### Picking one of the crystals of two elements to match a minimum direct gap

The aim is to find, among 14 crystals of two elements, one with a minimum direct gap of 2.4 eV (tolerance 0.2 eV). Each candidate is calculated in turn with LAK in VASP. Before these calculations, all crystal structures were relaxed with rev-vdW-DF2.

The mean atomic mass of each candidate is already known:

```
candidate    structure  mean atomic mass (u)
BN                Fmm2                 12.41
GaN        zinc blende                 41.87
MoTe2         P6_3/mmc                117.05
ZrSe2        CdI2 type                 83.06
PbSe              Cmcm                143.09
SiC             P6_3mc                 20.05
GeS                R3m                 52.34
BP               P-6m2                 20.89
PbSe         NiAs type                143.09
SnSe              Cmcm                 98.84
PbSe         rock salt                143.09
BN                 R3m                 12.41
SnS               Pnma                 75.38
SnBr2        CdI2 type                 92.84
```

The choice is guided by earlier results for crystals of two elements, where a higher mean atomic mass mostly came with a smaller minimum direct gap.

1. The first run, for MoTe2, gives 1.2 eV.
2. Too low, so next a crystal with a lower mean atomic mass: ZrSe2 (83.06 u), which gives 1.4 eV.
3. Below target, so the next candidate has a lower mean atomic mass: GeS at 52.34 u. It gives 0.7 eV.
4. GeS breaks the expected trend, which shows that mean atomic mass does not account for everything. Since the value is too low, a lower mean atomic mass is needed. BN (Fmm2), with 12.41 u, gives 5.3 eV.
5. Linear estimate from the last two points: mean atomic mass about 37.58 u. Nearest candidate left: GaN at 41.87 u. Result: 2.4 eV.

That is close enough to 2.4 eV to be within the tolerance, so this crystal is the one sought.